Here we search for the pressure at which the lattice parameter a of Si3GeC4 (Pmm2) equals 2.560 Å to within 0.001 Å, using LDA in CP2K. The settings we can compute are limited to 0, 1, 2 and 4 GPa.

Our first run is at 0 GPa and gives 2.570 Å.
The value so far is too high. Since pressure usually shortens the lattice parameters, the next setting to try is 2 GPa, which gave 2.560 Å.
That falls within the tolerance, which finishes the search after two runs.